The band gap of B6PN5 (R32) depends on the pressure. We seek the setting that gives 1.632 eV, within 0.007 eV, using calculations with rev-vdW-DF2 in Quantum ESPRESSO 7.5. Calculations are available only at the following settings: 0, 1, 2 and 4 GPa.

The calculation at 0 GPa, our starting point, gives 1.776 eV. The first run was made at the extreme setting, and the value obtained is too high. Only settings on one side remain, so 2 GPa is taken next. It gives 1.697 eV. Drawing a straight line through the two most recent points, we expect the target at roughly 3.6 GPa. The closest setting we can use is 4 GPa. It gives 1.635 eV. This lies within the tolerance of the target, and the search ends here after three runs.

The following table gathers the runs just described, arranged in the order in which they were performed.

```
pressure (GPa)  band gap (eV)
0                       1.776
2                       1.697
4                       1.635
```